Search for the strain along [11-20] under uniaxial stress at which AlGa3O6 (R3) reaches a given volume per atom

For AlGa3O6 (R3), the strain along [11-20] under uniaxial stress is varied until the volume per atom comes to 9.524 Å³ within 0.008 Å³. Runs use VASP with PBEsol. Each run must use one of the following settings: 0, +1.2, +2.4 and +3.6 %.

The first run, at 0 %, gives 9.430 Å³. It is known that stretching a crystal usually gives it more volume. As the value so far is too low, +1.2 % is chosen next and yields 9.477 Å³.

From a straight line through the last two results, the target lies near +2.4 %. At +2.4 %, the closest available setting, the result is 9.528 Å³. This meets the target 9.524 Å³ within the tolerance. The search ends here, after three runs.